Calculations with PBE in GPAW 26.7.0, made for one candidate at a time, are to find which of 11 crystals that contain germanium has a density of states near the Fermi level of 0.23 states/eV per atom, within 0.02 states/eV per atom. The crystal structures had been relaxed beforehand with rev-vdW-DF2.

The following table gives the known mean atomic mass of every candidate.

\begin{tabular}{lrr}
\hline
candidate & structure & mean atomic mass (u) \\
\hline
GePbTeC & P3m1 & 104.9 \\
CdGe2SnTe5 & P3m1 & 112.7 \\
CuGe2SnTe5 & P3m1 & 107.3 \\
Si2GeC3 & P3m1 & 27.5 \\
GePb4C3 & P3m1 & 117.2 \\
GePbSeC & P3m1 & 92.7 \\
Zr2Si3GeC4 & P3m1 & 38.7 \\
InGe2SbTe5 & P3m1 & 113.3 \\
Si3GeSn2C4 & P3m1 & 44.2 \\
InGe2BiTe5 & P3m1 & 123.0 \\
CuGeO2 & P4/nmm & 42.0 \\
\hline
\end{tabular}

Among crystals that contain germanium, a higher mean atomic mass has mostly gone together with a higher density of states near the Fermi level in earlier results, and the choice of candidates follows this trend.

First, GePb4C3 is calculated. Its density of states near the Fermi level comes out as 0.29 states/eV per atom. The value exceeds the target, so the search moves to a lower mean atomic mass, taking GePbTeC (104.9 u). Its result is 0.24 states/eV per atom. This crystal meets the target, and the search ends after two runs.